### Tuning the density of TeSe (P3_221) by biaxial strain in the (0001) plane

Target: a density of 6.13 g/cm³ for TeSe (P3_221), within 0.01 g/cm³. Parameter: biaxial strain in the (0001) plane. Method: PBE+D3(BJ) in VASP 6.6.1. Runs are limited to -1.6, -0.8, 0, +0.8 and +1.6 %.

Run 1 at 0 % gives 6.15 g/cm³. The current result is too high. Since stretching a crystal usually lowers its density, the next run uses +0.8 %, on the side this indicates. It gives 6.08 g/cm³. The target of 6.13 g/cm³ falls between the results for 0 % and +0.8 %, which are neighbouring settings, but neither result is within the tolerance. No available setting meets the target. The nearest result is 6.15 g/cm³, from 0 %. A straight line between the two results gives 6.13 g/cm³ at about +0.23 %.